Finding the strain along [100] under uniaxial stress that gives KNbO3 (P4mm) the maximum zone-centre phonon frequency without LO shift we want

Our task is to find the strain along [100] under uniaxial stress at which KNbO3 (P4mm) has a maximum zone-centre phonon frequency without LO shift of 592 cm⁻¹, within 1 cm⁻¹. We shall do this by running r2SCAN+D3(BJ) calculations in the unnamed code. You cannot pick any setting you like, though. A run can be carried out at 0, +0.8, +1.6 and +2.4 % only.

We begin at 0 %, which gives 608 cm⁻¹.

Our first run sat at one end of the range of settings, and the value it gave was too high. The only way forward is towards the other end, so we try +1.6 % next and obtain 592 cm⁻¹. The result is close enough to the target value of 592 cm⁻¹, so no further runs are needed.